YAl3O6 (R3): solving for the share of Al replaced by Sc at a wanted band gap

For YAl3O6 (R3), I searched for the share of Al replaced by Sc that gives a band gap of 5.181 eV within 0.040 eV, using LDA in VASP. The setting can only take the values 0, 33.3, 66.7 and 100 %.

The initial calculation at 66.7 % gives 4.384 eV.

The value is below target. To find the direction, a second run at 0 % gives 5.191 eV.

That is within the tolerance of the target, so the search stops here after two runs.